Task: find the biaxial strain in the (001) plane at which ZrTi3CrN5 (I4mm) has a volume per atom of 9.76 Å³ (tolerance 0.02 Å³). Calculations are run with PET-OMat-S in UPET 0.3.1. Calculations can be carried out at -2.4, -1.6, -0.8 and 0 % and at no other settings.

At 0 %, 10.10 Å³ is obtained. Result so far: too high. It is known that stretching a crystal usually gives it more volume. Accordingly, -0.8 % was run next and gave 9.98 Å³.

By a straight line through the two latest results, the target lies at about -2.27 %. The run at -2.4 %, nearest to it, gives 9.76 Å³. This falls within the tolerance, so no further settings were tried.